Goal: find the biaxial strain in the (0001) plane at which the Fermi velocity of Ru (hcp) equals 7.188 ×10⁵ m/s to within 0.030 ×10⁵ m/s. Method: LDA calculations in GPAW. Runs can be done at -1.6, -0.8, 0, +0.8 and +1.6 %, and at no other setting.

The first setting tried is −0.8 %, which gives 7.377 ×10⁵ m/s. The value is above the target. With only one run we cannot tell which way to move, so we try 0 %. The result is 7.246 ×10⁵ m/s. That was a step in the right direction, though not far enough. At +0.8 %, further on, the result is 7.121 ×10⁵ m/s. The search ends without a match. The target of 7.188 ×10⁵ m/s lies between the results for the neighbouring settings 0 % and +0.8 %, but neither result is within the tolerance. The closer of the two is 0 %, with 7.246 ×10⁵ m/s. A straight line between the two results reaches the target at about +0.37 %.

For reference, the runs described so far are given below in the order of calculation.

| strain (%) | mean Fermi velocity (×10⁵ m/s) |
|---|---|
| −0.8 | 7.377 |
| 0 | 7.246 |
| 0.8 | 7.121 |